Which of 12 crystals of three elements has a formation energy of -0.42 eV/atom, within 0.09 eV/atom? The formation energy is calculated with PBE in VASP, one candidate at a time.

Earlier calculations give the mean nearest-neighbour distance for each candidate, as follows.

| candidate | mean nearest-neighbour distance (Å) |
|---|---|
| HfW3O8 (P2/m) | 2.00 |
| NiIr2Si6 (Immm) | 2.39 |
| BaFe2As2 (I4/mmm) | 2.56 |
| MnZn2Te3 (Imm2) | 2.69 |
| ScNbO4 (Cmc2_1) | 1.94 |
| Ni3RuSi4 (Pm) | 2.32 |
| MnFe2Pt9 (P4/mmm) | 2.75 |
| ZnGeO2 (R-3m) | 2.24 |
| Mg3ZnO4 (Cm) | 1.99 |
| LiSbSe2 (Cm) | 2.66 |
| TiAl2Co (R3m) | 2.56 |
| TiTaC2 (P-4m2) | 2.07 |

The choice is guided by earlier results for crystals of three elements: a larger mean nearest-neighbour distance usually comes with a higher formation energy.

ScNbO4 is calculated first and gives -3.00 eV/atom. The value lies below the target, so MnZn2Te3 is chosen for its larger mean nearest-neighbour distance, 2.69 Å. It yields -0.34 eV/atom. The result is within the tolerance. This crystal is the one sought, found after two runs.